Task: among 11 crystals of two elements, find one with a minimum direct gap of 1.0 eV, within 0.2 eV. The minimum direct gap is calculated one candidate at a time with HLE17 in VASP 6.6.1. Geometries were taken from r2SCAN relaxations done before these calculations. Already at hand is the mean atomic mass of every candidate:

| candidate | mean atomic mass (u) |
|---|---|
| Si11Ge (P3m1) | 31.8 |
| Mg2C3 (Pnnm) | 16.9 |
| MgO (rock salt) | 20.2 |
| ZrO2 (C2/m) | 41.1 |
| Al4C3 (R-3m) | 20.6 |
| InP (zinc blende) | 72.9 |
| SiSn (P-6m2) | 73.4 |
| SiSe2 (C222_1) | 62.0 |
| Si11Sn (P3m1) | 35.6 |
| Al2O3 (R-3c) | 20.4 |
| GeO2 (P3_121) | 34.9 |

In earlier results on crystals of two elements, mean atomic masses and minimum direct gaps mostly move in opposite directions: a higher mean atomic mass, a smaller minimum direct gap. That guides the choice.

1. SiSe2 comes first, with a minimum direct gap of 2.3 eV.
2. Too high. A crystal with a higher mean atomic mass comes next: SiSn, at 73.4 u. It gives 0.4 eV.
3. The last two points suggest, on a straight line, a mean atomic mass of about 69.8 u. With 72.9 u, InP is the closest remaining choice, giving 0.9 eV.

Done in three runs: this crystal is the one that was looked for.